MgCu4Sn (F-43m): solving for the pressure at a wanted density

For MgCu4Sn (F-43m), I searched for the pressure that gives a density of 8.0 g/cm³ within 0.1 g/cm³, using PET-MAD-S 1.6 in UPET. The setting can only take the values 0, 4, 8 and 16 GPa.

I began at 0 GPa and got 7.7 g/cm³. Current result: too low. Pressure raises the density, so the correction points one way, and 8 GPa is the next run. It gives 8.3 g/cm³. A straight line through the last two runs hits the target at about 4.0 GPa. The nearest available setting is 4 GPa, which gives 8.0 g/cm³. That is close enough to 8.0 g/cm³ to be within the tolerance, so no further runs are needed.